## Finding the shear strain between [110] and [001] that gives Cs2KInF6 (Fm-3m) a chosen mean nearest-neighbour distance

Goal: a mean nearest-neighbour distance of 2.3959 Å for Cs2KInF6 (Fm-3m), within 0.0008 Å, by choosing the shear strain between [110] and [001]. Method: PBE, run in VASP. Runs are available only at 0, +1.5, +3 and +4.5 %.

We begin at 0 %. The result is 2.4110 Å.
The search starts at the edge of the range of settings. That first value is already too high. So every remaining candidate lies on one side. Next comes +1.5 %. The result is 2.4054 Å.
Draw a straight line through the last two results. It meets the target near +4.0 %. We run the nearest setting, +4.5 %, and get 2.3954 Å.
That result is close enough to the target of 2.3959 Å. The search stops here.